This section determines the share of Ni replaced by Fe required for NiGe (Pnma) to reach a lattice parameter b of 3.4402 Å within 0.0040 Å. All runs were performed in UPET at the PET-OMat-S level. Runs can be carried out at 0, 6.25, 12.5 and 25 % and at no other settings.

The first run, at 0 %, gave 3.4640 Å.

The first run was made at the extreme end of the available settings, and its result was too high. Only settings on one side therefore remain, and 6.25 % was taken next. It gave 3.4425 Å.

The required value of 3.4402 Å is reproduced within the tolerance. No further settings were tried.